Biaxial strain in the (001) plane and the volume per atom of Zr4Cr2C3N3 (P4mm)

At which biaxial strain in the (001) plane does the volume per atom of Zr4Cr2C3N3 (P4mm) reach 11.29 Å³, within 0.03 Å³? PET-OMat-S calculations in UPET 0.3.1 are used to find out. Runs are available only at -2, -1, 0, +1 and +2 %.

We begin at +1 % and obtain 11.81 Å³.

The last result is too high. Given that stretching a crystal usually gives it more volume, the search continues with 0 %. The result there is 11.64 Å³.

The last two results, joined by a straight line, point to about -2.1 %. We run the nearest available setting, -2 %, and obtain 11.30 Å³.

This meets the target of 11.29 Å³ within the allowed deviation. No further runs are needed.